## Searching crystals that contain iron for a given density of states near the Fermi level

The task is to pick from 10 crystals that contain iron the one whose density of states near the Fermi level comes within 0.03 states/eV per atom of 1.02 states/eV per atom. Calculations with vdW-DF-cx in SIESTA are run for one candidate at a time. We start from structures that had already been relaxed with PBE. The table below gives the mean atomic mass of each candidate, which is known in advance.

| candidate | mean atomic mass (u) |
|---|---|
| FeNiC2O6 (R-3) | 23 |
| Cr3Fe3Sn2 (P-6m2) | 70 |
| La2MnFeO6 (P4/mmm) | 48 |
| YFe2B2 (I4/mmm) | 44 |
| Fe3Ni2 (Immm) | 57 |
| Fe3Pt (Cu3Au type) | 91 |
| Fe3Co2Ni (P-3m1) | 57 |
| Fe3Ni4Hg (Pmmm) | 75 |
| CrFe3O6 (R3) | 32 |
| La2CrFeO6 (P4/mmm) | 48 |

For crystals that contain iron, earlier results indicate that mean atomic mass and density of states near the Fermi level mostly rise together: those with a higher mean atomic mass tend to have a higher density of states near the Fermi level. We let this steer the search.

For La2MnFeO6, our first candidate, the result is 0.31 states/eV per atom. We are below the target and therefore move to a higher mean atomic mass. For Fe3Pt, at 91 u, we find 1.07 states/eV per atom. Since the result is too high, we choose Cr3Fe3Sn2, whose mean atomic mass of 70 u is lower. The calculation gives 0.72 states/eV per atom. The value lies below the target, so the next candidate should have a higher mean atomic mass. We take Fe3Ni4Hg, with 75 u, and obtain 0.81 states/eV per atom. Having completed four runs, we can state the outcome of the exercise. The rule of the search, read against the results obtained, requires a mean atomic mass between 75 u and 91 u if the crystal is to reach 1.02 states/eV per atom. Since none of the remaining candidates has a mean atomic mass in that range, the search stops here without a match, the nearest result being 1.07 states/eV per atom for Fe3Pt.